The question is which of 14 crystals with the Heusler structure reaches a quasiparticle mass enhancement of 3.28, within 0.04. Candidates are calculated one after another using PBEsol+DMFT in w2dynamics. Structures were relaxed beforehand with r2SCAN. The DMFT results are for the paramagnetic state at 600 K.

Maximum instantaneous d-shell moment of each candidate, from earlier calculations:

\begin{tabular}{lr}
\hline
candidate & max. instantaneous moment of a d shell (μB) \\
\hline
TaAlCo2 & 1.457 \\
VMn2Ga & 2.607 \\
TiTaW2 & 1.585 \\
TaW2Mo & 1.730 \\
LiCo2Ge & 1.365 \\
LiPd2Sn & 0.631 \\
CuPd2Sn & 0.657 \\
AgPd2Sn & 0.653 \\
TaAlNi2 & 1.018 \\
TaInRu2 & 1.461 \\
AlGaCo2 & 1.342 \\
TaNbW2 & 1.700 \\
NbCo2Ag & 1.750 \\
AlCuPd2 & 0.661 \\
\hline
\end{tabular}

The choice follows earlier results for crystals with the Heusler structure: those with a larger maximum instantaneous d-shell moment mostly have a larger quasiparticle mass enhancement as well.

The first candidate is TaW2Mo. Its quasiparticle mass enhancement comes out as 1.02.

That is below the target, so the next candidate should have a larger maximum instantaneous d-shell moment: VMn2Ga, whose maximum instantaneous d-shell moment is 2.607 μB. It gives 3.26.

That matches the target of 3.28 within the tolerance. Search done after two runs.